The question here is at which biaxial strain in the (10-10) plane the in-plane stress of CrRe2 (P-3m1) reaches 11.0 GPa, within 1.0 GPa, and we answer it with PBE calculations in VASP 6.6.1. Only the settings -2.4, -1.2, +1.2 and +2.4 % are available for runs, so the search is limited to these.

The search begins at +1.2 %, where the value is 5.7 GPa. Our current value is too low. Physics points the way here: more stretching needs more tensile stress. Following that, we moved to +2.4 % and obtained 10.4 GPa. This meets the tolerance, and the search is finished.